**Searching crystals that contain fluorine for a chosen elastic constant C44**

Which of 15 crystals that contain fluorine has an elastic constant C44 of 29.6 GPa, within 2.0 GPa? We calculate the elastic constant C44 with PET-MAD-S 1.6 in UPET, one candidate at a time.

We already know the formation energy of each candidate from previous calculations. The values are as follows.

| candidate | formation energy (eV/atom) |
|---|---|
| Ba2CaF6 (P-3m1) | -4.193 |
| CsAgF2 (P4/mmm) | -1.786 |
| Hg2AsF (R3m) | -0.453 |
| LiF (rock salt) | -3.188 |
| Sr3CdF8 (Pm-3m) | -3.820 |
| BaCaCl2F2 (R-3m) | -3.249 |
| KClF4 (I4/mcm) | -1.547 |
| Cs2SnF6 (Fm-3m) | -3.014 |
| In2SnF6 (Fm-3m) | -2.322 |
| Y3SiGeF (P-4m2) | -1.321 |
| PbF2 (fluorite) | -2.596 |
| CsMgF3 (cubic perovskite) | -3.477 |
| SnNF (half-Heusler) | -0.832 |
| K2MgF4 (I4/mmm) | -3.426 |
| NaF (rock salt) | -2.970 |

Among crystals that contain fluorine, a higher formation energy mostly goes with a lower elastic constant C44, according to earlier results. This guides our next pick. The first candidate is Sr3CdF8. It gives 26.5 GPa. The result falls short, so we pick Ba2CaF6, whose formation energy is lower at -4.193 eV/atom. We obtain 29.6 GPa. The result lies within the tolerance of the target, which makes this the crystal we seek.